Among 11 films that contain indium, an ionisation energy of 5.40 eV, within 0.07 eV, is sought. Each candidate is calculated in turn with PBE in SIESTA 5.4.2. Before these calculations, each structure was relaxed with r2SCAN.

Earlier calculations give the band gap for each candidate, as follows.

| candidate | crystal structure | film | band gap (eV) |
|---|---|---|---|
| AlInP2(11-20) | R3m | 8.0 Å | 1.5 |
| YSc2In2N5(010) | Imm2 | 9.2 Å | 1.0 |
| AlIn2SbAs2(010) | Imm2 | 8.6 Å | 0.8 |
| Sc2InN3(010) | Immm | 9.2 Å | 1.2 |
| InCuSeS(010) | Cc | 8.0 Å | 0.9 |
| GaInBiAs(11-20) | R3m | 8.8 Å | 0.7 |
| Sc4InN5(110) | I4/mmm | 9.1 Å | 0.9 |
| ScIn2N3(100) | Cmc2_1 | 10.7 Å | 1.3 |
| In3AsP2(100) | Imm2 | 8.4 Å | 1.3 |
| InP(11-20) | wurtzite | 4.2 Å | 2.1 |
| AlGaIn4As6(010) | Cm | 18.9 Å | 0.6 |

Among films that contain indium, those with a larger band gap have mostly had a higher ionisation energy in earlier results, and the search uses this.

For In3AsP2(100), the first candidate, the ionisation energy is 5.00 eV. The result lies below the target, so AlInP2(11-20) is tried next, as its band gap is larger (1.5 eV). It gives 5.39 eV. This is within the tolerance, and the search stops at this crystal after two runs.